## Search over pressure for a target volume per atom of AgAsSe2 (R-3m)

At which pressure does the volume per atom of AgAsSe2 (R-3m) reach 22.14 Å³, within 0.03 Å³? PBE calculations in SIESTA answer this. Calculations are available only at 0, 0.5, 1, 1.5 and 2 GPa.

The first run, at 0.5 GPa, gives 21.95 Å³. The current result is too low, and pressure lowers the volume per atom. The search therefore moves to 0 GPa. This gives 22.12 Å³. The result meets the target of 22.14 Å³ within the tolerance. The search is complete.